For SiGe (zinc blende), I searched for the biaxial strain in the (001) plane that gives a maximum zone-centre phonon frequency without LO shift of 406 cm⁻¹, within 1 cm⁻¹. The runs used PBEsol in VASP. The settings available to me are -1.5, -0.75, 0, +0.75 and +1.5 %, and nothing in between.

At -1.5 %, the first result is 415 cm⁻¹. Since the first run already used a setting at the end of the range, there was nowhere to go but back. Its value had been too high. I moved to 0 %. That run gives 406 cm⁻¹. This one is within the tolerance. The search is finished.